## Selection of a crystal of prescribed maximum zone-centre phonon frequency without LO shift from crystals that contain tantalum

The target is a maximum zone-centre phonon frequency without LO shift of 182 cm⁻¹ ± 20 cm⁻¹. Among 14 crystals that contain tantalum, candidates are calculated one by one using PBEsol (GPAW). From earlier calculations, the candidates have the following volumes per atom:

```
candidate,structure,volume per atom (Å³)
TaSi2,P6_222,14.361
TiTaW2,Pmmm,16.076
TiTaSi2,R-3m,16.312
TaTe4,P4/mcc,28.510
TaCuIr2,P4/mmm,14.205
Ta2CdMo,Heusler,17.329
TaNbW2,Pmmm,16.459
Ta2C,CdI2 type,13.640
TaBO4,I4_1/amd,8.862
TiTaSi2,P-6m2,15.163
Ta2Ni,antifluorite,16.992
TaW3,Pm-3n,16.442
TaNbP2,P-6m2,15.552
Cs2TaNbO6,P4/mmm,13.758
```

Candidates are ordered using a trend found earlier for crystals that contain tantalum, in which a larger volume per atom mostly goes with a lower maximum zone-centre phonon frequency without LO shift. The first calculation, for TaCuIr2, yields 208 cm⁻¹. The next candidate, TaSi2, has a larger volume per atom of 14.361 Å³, chosen because the last result was too high. Its result is 411 cm⁻¹. TaSi2 departs from the assumed trend, so factors other than volume per atom also contribute. The search continues. Since the result is too high, the next candidate has a larger volume per atom. Ta2CdMo, with 17.329 Å³, gives 195 cm⁻¹. With this result, the crystal matching the target of 182 cm⁻¹ is found.